The question here is at which pressure the lattice parameter a of Zr2Ti3N5 (C2/m) reaches 10.2187 Å, within 0.0040 Å, and we answer it with PBEsol calculations in Quantum ESPRESSO 7.5. Keep in mind, though, that runs are possible at 0, 1.5, 3 and 4.5 GPa and nowhere in between.

Our opening run at 1.5 GPa yields 10.2113 Å. The value so far is too low, and since pressure usually shortens the lattice parameters, the next setting to try is 0 GPa, which gives 10.2300 Å. No available setting reaches the target. Between 0 GPa and 1.5 GPa, which are neighbours, the results straddle 10.2187 Å without either landing within the tolerance. The closer result belongs to 1.5 GPa, at 10.2113 Å, and if we draw a straight line between the two points, the target falls at about 0.9 GPa.